Finding the biaxial strain in the (001) plane at which Mn3Co3Pt2 (P4mm) reaches a target maximum atomic spin moment

At which biaxial strain in the (001) plane the maximum atomic spin moment of Mn3Co3Pt2 (P4mm) comes to 3.176 μB, within 0.010 μB, is settled here by calculations with LDA in SIESTA 5.4.2. Relaxed structures were taken from a prior step with PBE. Only the settings -2, -1, 0, +1 and +2 % were available for the runs.

With +2 % as the first setting, the result is 3.456 μB. A value that is too high at an end of the range leaves just one direction to go. So the search moves to +1 %. This run gives 3.436 μB. Since the last step did not go far enough, 0 % comes next, giving 3.402 μB.

The last step went the right way but not far enough, so the next run is at −1 %, further on. It gives 3.305 μB. Linear estimation from the last two runs gives about −2.3 %. Of the available settings, −2 % lies nearest, and it yields 3.176 μB. Since this result is close enough to the target of 3.176 μB, the search ends.